Locating a wanted surface energy among films with (10-10) faces that contain palladium

Among 10 films with (10-10) faces that contain palladium, one with a surface energy of 2.045 J/m² within 0.060 J/m² is the goal. We compute the surface energy candidate by candidate with PBEsol in Quantum ESPRESSO 7.5. The table below collects the mean nearest-neighbour distance of every candidate, taken from earlier calculations.

| candidate | crystal structure | film | mean nearest-neighbour distance (Å) |
|---|---|---|---|
| CoPd(10-10) | R-3m | 4.6 Å | 2.4170 |
| PdSe(10-10) | NiAs type | 9.9 Å | 2.5770 |
| Pd(10-10) | hcp | 11.8 Å | 2.6882 |
| Pd2Si(10-10) | P-62m | 11.2 Å | 2.4107 |
| NiPd(10-10) | R-3m | 6.1 Å | 2.4611 |
| MnPdTe2(10-10) | P-3m1 | 10.7 Å | 2.7403 |
| CrPdSb2(10-10) | P-3m1 | 10.6 Å | 2.6874 |
| AuPd(10-10) | R-3m | 4.1 Å | 2.7010 |
| TiPdGe(10-10) | P-62m | 7.6 Å | 2.5329 |
| PdTe(10-10) | NiAs type | 3.6 Å | 2.6991 |

For films with (10-10) faces that contain palladium, earlier results link a larger mean nearest-neighbour distance to a lower surface energy in most cases, and the search relies on this link.

1. A calculation for TiPdGe(10-10), the first candidate, yields 1.837 J/m².
2. Too low, so we pick a crystal with a smaller mean nearest-neighbour distance. The choice is NiPd(10-10), at 2.4611 Å, which gives 2.031 J/m².

The search therefore ends with this crystal, after two runs.